**Pressure needed to reach a target band gap in H3C8NOF2 (P2_1/c)**

For H3C8NOF2 (P2_1/c), the question is which pressure gives a band gap of 1.039 eV, within 0.005 eV. Calculations with r2SCAN+D3(BJ), run in the unnamed code, are used to answer it. Calculations are available only at the following settings: 0, 2, 4 and 6 GPa.

The first run, at 2 GPa, gives 1.052 eV. Too high so far. A second point is needed to see the direction, and the run at 6 GPa gives 1.002 eV. With the target bracketed by the runs at 2 GPa and 6 GPa, the next setting is 4 GPa, between them. This gives 1.036 eV. This meets the target within the tolerance, and the search stops after three runs. For reference, interpolating between the runs gives about 3.63 GPa as the setting for exactly 1.039 eV.